This section concerns the biaxial strain in the (001) plane needed for the band gap of SrCa3Zn2N4 (Amm2) to reach 1.081 eV, within a tolerance of 0.006 eV. I ran r2SCAN calculations in GPAW at successive settings. Calculations can be carried out only at the following settings: -0.75, 0, +0.75 and +1.5 %.

I began at 0 % and obtained 1.037 eV. With the result below the target and no direction yet known, I tried +1.5 % next, which gave 1.121 eV. From a linear estimate through the last two points, the target should lie at roughly +0.79 %. I chose +0.75 % as the nearest available setting, which gave 1.080 eV. The result agrees with the target within the tolerance, and the search was complete after three runs.